For Si3Ge5 (P3m1), the biaxial strain in the (0001) plane that gives a mean nearest-neighbour distance of 2.3932 Å, within 0.0020 Å, is sought with r2SCAN calculations in GPAW. Available settings for runs: -1.2, 0, +1.2 and +2.4 %, and none in between.

The search starts at 0 % and gets 2.4061 Å. The value so far is too high. Since stretching a crystal usually moves its atoms apart, the next run uses −1.2 %, which gives 2.3930 Å. The result lies within tolerance, and the search is complete after two runs.